The volume per atom of SnPb2Te2Se (Cm) is to be brought to 31.78 Å³ (tolerance 0.04 Å³) by varying the biaxial strain in the (100) plane. Each run uses r2SCAN in VASP. Only the following settings are open for runs: -2.25, -1.5, -0.75 and 0 %.

The first calculation, at 0 %, yields 32.63 Å³. With the value too high, -1.5 % is taken next, since stretching a crystal usually gives it more volume. Obtained: 32.14 Å³. A straight line through the last two runs reaches the target at about -2.60 %. Nearest available setting -2.25 %: 31.80 Å³. That meets the target 31.78 Å³ within tolerance. Search stopped after three runs.